At what pressure does the minimum direct gap of KZnF3 (cubic perovskite) reach 5.630 eV, within 0.050 eV? Calculations with PW91 in GPAW 26.7.0 were used to find out. Calculations are available only at the following settings: 0, 3, 6 and 12 GPa.

The search begins at 0 GPa, which gives 5.354 eV. The first run sat at one end of the available settings and its value came out too low. That leaves only the settings on one side, so the next run uses 6 GPa, which gives 5.929 eV. From the last two runs, a linear estimate places the target at about 2.9 GPa. At 3 GPa, the closest available setting, the result is 5.658 eV. This is within the tolerance of the target, so the search stops here after three runs.

For reference, here are the runs from this entry in the order in which they were done.

| pressure (GPa) | minimum direct gap (eV) |
|---|---|
| 0 | 5.354 |
| 6 | 5.929 |
| 3 | 5.658 |